## Finding the shear strain between [11-20] and [1-100] that gives FeCo4Ni3 (P3m1) the wanted mean nearest-neighbour distance

Let's find which shear strain between [11-20] and [1-100] brings the mean nearest-neighbour distance of FeCo4Ni3 (P3m1) to 2.4220 Å, within 0.0020 Å. The calculations use PET-OMat-S in UPET. We can only run the calculation at a fixed set of settings, namely 0, +1.8, +3.6 and +5.4 %.

We start at 0 % and get 2.4621 Å.

So the opening run was at the edge of the range, and it gave too high a value. There is no room to go further out, which means every remaining candidate is on one side. We take +1.8 % next and get 2.4569 Å.

The last step helped but didn't get us there, so we push on to +3.6 %, which gives 2.4454 Å.

That went the right way without reaching the target. Going further, to +5.4 %, gives 2.4233 Å.

Since this is within the tolerance of the target value, there is no need for another run.